Among 9 crystals that contain zirconium, which one has a maximum zone-centre phonon frequency without LO shift of 627.5 cm⁻¹, to within 20.0 cm⁻¹? Each candidate is calculated in turn with PBE, using CP2K 2026.2.

The table below lists the bulk modulus of every candidate, taken from earlier calculations.

```
candidate      structure  bulk modulus (GPa)
ZrHf3O8             C222              184.10
ZrTiPd2Sn2         P-4m2              116.14
ZrPtGe      half-Heusler              145.12
ZrZn3              Fm-3m               93.76
ZrCoP       half-Heusler              167.34
ZrN            NiAs type              248.58
ZrCoAs      half-Heusler              151.31
ZrHfPb2O6         P4/mmm              160.38
ZrZn2In           P4/mmm               90.23
```

Previous work on crystals that contain zirconium shows that a higher bulk modulus mostly comes with a higher maximum zone-centre phonon frequency without LO shift, which gives us a sensible order in which to try the candidates. We start with ZrCoAs. Its maximum zone-centre phonon frequency without LO shift is calculated to be 244.5 cm⁻¹. The value lies below the target, and the next choice is therefore ZrN, with a higher bulk modulus of 248.58 GPa. Its result is 634.2 cm⁻¹. The target of 627.5 cm⁻¹ is met within the tolerance, so this is the crystal we wanted.